At which share of C replaced by F does HfC (rock salt) attain a lattice parameter a of 4.622 Å, to within 0.001 Å? This was determined from GAM calculations performed with VASP. Calculations are available only at the following settings: 0, 3.7, 6.25 and 12.5 %.

The first setting, 12.5 %, gives a value of 4.638 Å.

The first run used the extreme setting and returned a value that was too high. This left settings on a single side of it, of which 3.7 % was tried next. The result was 4.630 Å.

The previous change moved the value toward the target without reaching it. Proceeding further, to 0 %, yields 4.622 Å.

The tolerance is thus satisfied, and the search terminates after three runs.